Here the search runs over 17 crystals of space group Cm. The aim is a formation energy of -1.558 eV/atom, within 0.100 eV/atom, and each candidate is calculated separately with r2SCAN in the unnamed code.

The following table gives, for each candidate, the mean nearest-neighbour distance obtained in earlier calculations.

```
candidate       mean nearest-neighbour distance (Å)
Sr2Mg3CdBi2Sb2                                 3.00
Li3AlGa2O6                                     1.79
Mg2AlGa3O8                                     1.91
Li3Al2GaO6                                     1.78
Hf2NbVN4                                       2.13
Si3GeC4                                        1.89
In6Sb3As2P                                     2.67
MgAlGaO4                                       1.90
AlIn2AsP2                                      2.45
ThZrTiO6                                       2.00
AlSb                                           2.75
Zn2SeS                                         2.36
In6Bi2Sb3P                                     2.76
NiPd2Sn4                                       2.69
Pb4TeSO10                                      1.89
Al6Sb3As2P                                     2.49
ZrTiN2                                         2.16
```

For crystals of space group Cm, previous results indicate that the mean nearest-neighbour distance and the formation energy tend to rise together, those with a larger mean nearest-neighbour distance mostly having a higher formation energy. We use this to pick candidates.

The search starts with Zn2SeS. Its formation energy is -0.914 eV/atom. Since the value is too high, the next candidate is Hf2NbVN4, with a smaller mean nearest-neighbour distance of 2.13 Å. Its result is -1.552 eV/atom. The result meets the target of -1.558 eV/atom within the tolerance, and this crystal is the one sought.